You want to know what pressure brings the mean nearest-neighbour distance of Li2La2Ti3O10 (I4/mmm) to 1.9356 Å, give or take 0.0020 Å. I find out with PET-OMAD-S in UPET. Keep in mind that the setup allows 0, 4, 8, 12 and 16 GPa and nothing else.

Starting at 0 GPa, I get a value of 1.9816 Å. So far the value comes out too high. I choose 8 GPa next because pressure usually brings the atoms closer together, and it gives 1.9550 Å. Going by a straight line through the last two points, the target lies at about 13.8 GPa. So I take 12 GPa, the nearest setting, which gives 1.9441 Å. A straight line through the last two runs reaches the target at about 15.1 GPa. The nearest setting available is 16 GPa, and it gives 1.9351 Å. This meets the target 1.9356 Å within the tolerance, so no further runs are needed.